The aim is to find, among 11 crystals with the hcp structure, a crystal whose linear thermal expansion coefficient at 300 K comes to 21.8 ×10⁻⁶/K within 1.0 ×10⁻⁶/K. The linear thermal expansion coefficient at 300 K of one candidate at a time is calculated with PET-OMAD-S in UPET.

Values of the bulk modulus for all candidates, taken from earlier calculations, appear in the following table.

```
candidate,bulk modulus (GPa)
Na,8.04
Be,119.45
Tc,275.97
Y,36.13
Sr,11.73
Ir,361.16
Ru,325.69
Pb,39.56
Ba,6.62
Zr,87.54
Lu,47.54
```

Since earlier results for crystals with the hcp structure show that those with a higher bulk modulus mostly have a smaller linear thermal expansion coefficient at 300 K, the bulk modulus served as a guide in choosing the next candidate. Calculating Y first yields a linear thermal expansion coefficient at 300 K of 6.6 ×10⁻⁶/K. The result is too low. A crystal with a lower bulk modulus is chosen next, namely Ba, with 6.62 GPa, and the calculation gives 22.2 ×10⁻⁶/K. With this the search ended, since this crystal meets the target of 21.8 ×10⁻⁶/K, after two runs in total.